This search looks for the biaxial strain in the (111) plane at which the in-plane stress of Fe7Ni (Im-3m) comes to −5.5 GPa, within 0.5 GPa, using PBE in GPAW 26.7.0. The available runs cover -1.6, -0.8, +0.8 and +1.6 % and no other settings.

The first run, at +1.6 %, gives 4.9 GPa. The current result is too high, and more stretching needs more tensile stress. The next run therefore uses −0.8 % and yields −2.7 GPa. A straight line through the two latest results meets the target near −1.68 %, so the next run uses −1.6 % and returns −5.8 GPa. That is within the tolerance, which ends the search after three runs.